We search for the pressure at which the volume per atom of Pt (fcc) reaches 14.828 Å³ within 0.040 Å³, using PBEsol calculations in Quantum ESPRESSO 7.5. The available settings are limited to 0, 4, 8 and 16 GPa.

We start at 0 GPa and obtain 15.004 Å³. The current value is too high. Since pressure lowers the volume per atom, the next run uses 4 GPa and gives 14.804 Å³. This satisfies the tolerance, and the search concludes.